Our aim was to locate the biaxial strain in the (100) plane at which Sc2TeS2 (Immm) has a volume per atom of 25.72 Å³, allowing a deviation of 0.08 Å³, and we did this through a series of PBEsol calculations in Quantum ESPRESSO. The set of settings we were able to run comprises 0, +1.5, +3 and +4.5 % and nothing else.

At +1.5 %, the first calculation returned 24.59 Å³.

The value obtained so far was too low, and since stretching a crystal usually gives it more volume, the search moved to +3 %, which gave 25.15 Å³.

A straight line through the last two runs reaches the target at about +4.5 %. The nearest available setting is +4.5 %, and the run there gave 25.73 Å³.

Since this is within the tolerance, the search was complete.

The table below lists all runs described so far, in the order in which they were made.

| strain (%) | volume per atom (Å³) |
|---|---|
| 1.5 | 24.59 |
| 3 | 25.15 |
| 4.5 | 25.73 |